Among 9 crystals of the Cu3Au type that contain rhodium, one with a mean nearest-neighbour distance of 2.687 Å, within 0.006 Å, is sought. Each candidate gets its own PBE calculation in GPAW.

Candidates with their known mean atomic mass:

| candidate | mean atomic mass (u) |
|---|---|
| Co3Rh | 69.9 |
| CuRh3 | 93.1 |
| AgRh3 | 104.2 |
| CoRh3 | 91.9 |
| TaRh3 | 122.4 |
| Cu3Rh | 73.4 |
| HfRh3 | 121.8 |
| Rh3Ge | 95.3 |
| CrRh3 | 90.2 |

The choice follows earlier results for crystals of the Cu3Au type that contain rhodium: those with a higher mean atomic mass mostly have a larger mean nearest-neighbour distance as well.

The first candidate is AgRh3. Its mean nearest-neighbour distance comes out as 2.768 Å. Since the value is too high, CrRh3 is tried next for its lower mean atomic mass of 90.2 u. It gives 2.685 Å. Close enough to 2.687 Å, so this crystal is the one looked for.